We search for the volume per atom that brings the pressure of Al (bcc) to 9.7 GPa within 0.5 GPa, using PBE0 in the unnamed code. Runs are available at 15.149, 15.471, 15.793, 16.438, 16.439 and 16.76 Å³ and at no other setting.

Our first run uses 16.439 Å³ and returns 1.5 GPa. It is known that a smaller volume means a higher pressure. As the present result is too low, the search continues with 15.793 Å³ and finds 4.0 GPa. Since the last step goes the right way but stops short, we move on to 15.149 Å³ and get 9.6 GPa. The result lies within the tolerance, which ends the search after three runs.